Searching crystals of three elements for a chosen band gap

We have 11 crystals of three elements. We want one whose band gap is 3.6 eV, give or take 0.2 eV. Candidates are calculated one by one with PBEsol in GPAW. The geometries come from an earlier relaxation with LDA.

The mean atomic mass is already known for every candidate. It is listed below.

| candidate | mean atomic mass (u) |
|---|---|
| Ca5ZnO6 (P-3m1) | 30 |
| AlCuAg2 (P4/mmm) | 77 |
| GaAlAs2 (Cm) | 62 |
| CsICl2 (R-3m) | 83 |
| AgMo3S3 (P6_3/m) | 70 |
| YClO (P4/nmm) | 47 |
| ZnSnP2 (Pmn2_1) | 62 |
| Si2GeN4 (P2_1/m) | 26 |
| K2PtSe2 (Immm) | 86 |
| InPt2As (Pmn2_1) | 145 |
| AgAuSb2 (Cmmm) | 137 |

Among crystals of three elements, a higher mean atomic mass mostly goes with a smaller band gap. We use this to choose the next candidate.

1. ZnSnP2 comes first. Its band gap is 0.3 eV.
2. This is below the target. Next comes Si2GeN4, whose mean atomic mass is lower: 26 u. It gives 3.8 eV.

This is the crystal we were looking for.